Screening tungsten-doped crystals that contain carbon for substitution energy

The task is to find a crystal with a substitution energy of 0.4 eV, within 0.1 eV, among 9 tungsten-doped crystals that contain carbon. The substitution energy of each candidate is computed separately with SevenNet-0 in SevenNet.

Earlier calculations give the following values of distance to the site's neighbours for the candidates.

```
candidate	crystal structure	defect	mean distance to neighbours (Å)
LiMoC2	R-3m	W-doped, cell of 28 atoms	2.125
TaNb3C4	Pm-3m	W-doped, cell of 32 atoms	2.250
Ti3Al2Mo3C4	P3m1	W-doped, cell of 48 atoms	2.089
Nb3CN2	P-6m2	W-doped, cell of 24 atoms	2.235
V2CN	P4/mmm	W-doped, cell of 32 atoms	2.112
VAlC2	P3m1	W-doped, +2% biaxial strain in the (0001) plane, cell of 32 atoms	2.058
TaNbCN	Amm2	W-doped, cell of 24 atoms	2.288
Nb2Cr2CN	P4mm	W-doped, cell of 24 atoms	2.187
TiTa2MoC2	P3m1	W-doped, cell of 24 atoms	2.133
```

The choice is guided by a trend seen in earlier results for tungsten-doped crystals that contain carbon: a larger distance to the site's neighbours mostly comes with a higher substitution energy. Start with W-doped V2CN. The result is 1.1 eV. The result exceeds the target. We therefore choose W-doped VAlC2, whose distance to the site's neighbours is smaller (2.058 Å), and obtain 0.4 eV. The condition is satisfied, and the search is complete after two runs.